### Finding the pressure that gives LaScO3 (P3m1) the wanted lattice parameter a

We want to find the pressure at which LaScO3 (P3m1) has a lattice parameter a of 3.647 Å, within 0.005 Å. The runs are done with MACE-MPA-0 in MACE. Keep in mind that calculations are available only at 0, 4, 8 and 16 GPa, so the answer has to be one of these settings.

We start at 0 GPa and obtain 3.706 Å. So far the result is too high. Recall that pressure usually shortens the lattice parameters. Following that, we try 4 GPa next and obtain 3.676 Å.

From the last two runs, a linear estimate gives roughly 7.9 GPa. The closest available choice is 8 GPa, where we find 3.649 Å. The target is met within the tolerance, and the search is complete.

All runs discussed so far are collected below in the order in which they were made.

```
pressure (GPa)  a (Å)
0               3.706
4               3.676
8               3.649
```